Using PET-OMat-S in UPET 0.3.1, we search for the biaxial strain in the (001) plane that gives MnIn2O4 (spinel) a mean nearest-neighbour distance of 2.1552 Å, within a tolerance of 0.0008 Å. Calculations can be done at -1.5, -0.75, 0, +0.75 and +1.5 % and at no other settings.

At 0 %, the first result is 2.1526 Å. The current value is too low. From physics, stretching a crystal usually moves its atoms apart, so the search moves on to +0.75 %. The result is 2.1552 Å. This lands close enough to 2.1552 Å, and we stop.